### Matching a wanted elastic constant C13 within a set of crystals of three elements

The target is an elastic constant C13 of 162.38 GPa, within 5.00 GPa. There are 12 crystals of three elements to choose from. Each is calculated in turn with CHGNet 0.3.0 in the chgnet package. Earlier calculations give the volume per atom of each candidate. The table lists these values.

```
candidate  structure  volume per atom (Å³)
MoTeO6        P4/mmm                  14.2
Ba2HfO4       I4/mmm                  17.2
GaAlSb2        P-4m2                  29.8
TiTaO4          R-3m                  10.0
Re2MoO9       P4/mmm                  13.8
HgCdSe2        P-4m2                  30.3
LiNbO3           R-3                  11.7
CdCoO2        P4/mmm                  11.8
NiBiO3           R3m                  12.3
VIr3O6            R3                  10.9
TiVO4          I-4m2                  11.6
HfGeO4         I-4m2                  12.6
```

For crystals of three elements, earlier results link the volume per atom and the elastic constant C13. A larger volume per atom mostly means a lower elastic constant C13. The choice of candidates follows this rule.

First, TiVO4 is calculated. The result is 119.11 GPa. The value falls short of the target. TiTaO4, whose volume per atom is smaller at 10.0 Å³, is calculated next. It gives 227.93 GPa. Joining the last two results by a straight line points to a volume per atom near 11.0 Å³. VIr3O6 is nearest among those left, with 10.9 Å³, and gives 164.51 GPa. The result is close enough to the target of 162.38 GPa. This crystal is the answer, found after three runs.